Goal: a maximum zone-centre phonon frequency without LO shift of 840.43 cm⁻¹, to within 9.00 cm⁻¹. The candidates are 11 crystals of space group R3m that contain carbon. PET-OMat-S calculations in UPET 0.3.1 are run for one at a time.

The mean nearest-neighbour distance of every candidate is known from earlier calculations. Here they are.

<table>
<tr><th>candidate</th><th>mean nearest-neighbour distance (Å)</th></tr>
<tr><td>NbSi3Ge3C</td><td>2.13</td></tr>
<tr><td>Si11GeC2</td><td>2.17</td></tr>
<tr><td>HfNbSiC</td><td>2.36</td></tr>
<tr><td>TiCrCN</td><td>2.06</td></tr>
<tr><td>CeB3C3</td><td>1.68</td></tr>
<tr><td>ZrCrCN</td><td>2.17</td></tr>
<tr><td>HfCrCN</td><td>2.16</td></tr>
<tr><td>Hf3VWC5</td><td>2.22</td></tr>
<tr><td>NbSi4C5</td><td>1.92</td></tr>
<tr><td>TiMoSiC</td><td>2.25</td></tr>
<tr><td>Zr2Hf3CN4</td><td>2.28</td></tr>
</table>

We can use a trend here. Earlier results for crystals of space group R3m that contain carbon show that the maximum zone-centre phonon frequency without LO shift is mostly lower where the mean nearest-neighbour distance is larger. This points to the next candidate. The search begins with CeB3C3. It gives 1259.49 cm⁻¹. Too high. We move to a larger mean nearest-neighbour distance and pick NbSi3Ge3C (2.13 Å). The result is 734.41 cm⁻¹. Draw a straight line through the last two results. It reaches the target near a mean nearest-neighbour distance of 2.04 Å. The closest remaining candidate is TiCrCN (2.06 Å), which gives 665.50 cm⁻¹. TiCrCN did not follow the trend. Its result lies further from the target. Clearly mean nearest-neighbour distance is only part of the picture. The search goes on. Since the value is too low, we turn to NbSi4C5, with a smaller mean nearest-neighbour distance of 1.92 Å. The result is 843.13 cm⁻¹. It meets the tolerance. This crystal is the answer, found after four runs.